Searching among crystals that contain gallium for a crystal with a chosen elastic constant C44

Among 10 crystals that contain gallium, one with an elastic constant C44 of 49.0 GPa within 3.0 GPa is sought. The calculations use PET-MAD-S 1.6 in UPET, one candidate at a time.

Each candidate's mean nearest-neighbour distance, taken from earlier calculations, appears in the following table.

```
candidate,structure,mean nearest-neighbour distance (Å)
Ga3InSb2N2,R3m,2.251
LuGaIn2,P4/mmm,3.088
Ga2BN3,R3,1.712
Al3Ga3Ag2,P-4m2,2.837
Ga2InAsN2,P3m1,2.098
GaB4As2N3,R3m,1.683
GaIn2As2P,P3m1,2.513
Al2GaF9,P-3m1,1.807
GaCuS2,I-42d,2.296
GaNi,CsCl type,2.493
```

For crystals that contain gallium, earlier results indicate that elastic constant C44 mostly falls where mean nearest-neighbour distance is larger. The search uses this to pick candidates.

A first calculation on GaB4As2N3 yields 82.5 GPa.

Since the result is above the target, Ga2InAsN2 is chosen next for its larger mean nearest-neighbour distance of 2.098 Å. Its result is 48.2 GPa.

This crystal is the one that was looked for, and the search ends here.